Which of 13 crystals of two elements has a minimum direct gap of 5.0 eV, within 0.2 eV? We calculate the minimum direct gap one candidate at a time with HSE06 in VASP 6.6.1.

Earlier calculations provide the mean nearest-neighbour distance of each candidate, listed below.

```
candidate     structure  mean nearest-neighbour distance (Å)
SnS                Cmcm                                 2.56
BeS            P4_2/mnm                                 2.08
FeSi              P2_13                                 2.24
MgSe           wurtzite                                 2.57
GeO2              I-42d                                 1.74
BP          zinc blende                                 1.96
Rb2O       antifluorite                                 2.94
MgTe           wurtzite                                 2.80
CdTe        zinc blende                                 2.84
BeSe          NiAs type                                 2.44
GeO2           P4_12_12                                 1.74
Si3N4              P31c                                 1.72
TiO2              Fd-3m                                 1.80
```

Earlier results for crystals of two elements show that those with a larger mean nearest-neighbour distance mostly have a smaller minimum direct gap, and this guides the choice. Our first calculation, for MgTe, yields a minimum direct gap of 3.3 eV. The last value lies below the target, so the next candidate needs a smaller mean nearest-neighbour distance. We choose BeSe (2.44 Å), which gives 3.3 eV. The result is too low, so we move to a crystal with a smaller mean nearest-neighbour distance: BeS, with 2.08 Å. It gives 4.9 eV. With this result the crystal matches 5.0 eV, and the search stops after three runs.